The aim is to find the strain along [100] under uniaxial stress at which AlH3 (Pnnm) has a mean nearest-neighbour distance of 1.7255 Å to within 0.0007 Å. Each run is a SevenNet-0 calculation in SevenNet 0.13.0. No settings other than -1, 0, +1 and +2 % can be run.

We start at -1 % and obtain 1.7122 Å. The search moves to 0 %, because the value is too low and stretching a crystal usually moves its atoms apart. The result there is 1.7167 Å. A linear estimate from the last two points gives about +2.0 %. The closest setting available, +2 %, gives 1.7256 Å. That matches the target of 1.7255 Å within the tolerance, and the search stops here.